This entry looks for the strain along [010] under uniaxial stress at which TaNi3 (Pmmn) has a volume per atom of 11.878 Å³, within 0.008 Å³. The runs use EAM in LAMMPS. Only -3.6, -2.4, -1.2 and 0 % can be used as settings.

The first run, at 0 %, gives 11.932 Å³. A value that is too high calls for a change of setting. It is known that stretching a crystal usually gives it more volume. This points to -2.4 %. With -2.4 %, the value is 11.832 Å³. By a straight line through the last two results, the target lies at about -1.3 %. -1.2 % is the nearest setting that can be used. It gives 11.882 Å³. That is within the allowed distance from 11.878 Å³. The search is complete.

The following table collects the runs discussed above, from first to last.

<table>
<tr><th>strain (%)</th><th>volume per atom (Å³)</th></tr>
<tr><td>0</td><td>11.932</td></tr>
<tr><td>-2.4</td><td>11.832</td></tr>
<tr><td>-1.2</td><td>11.882</td></tr>
</table>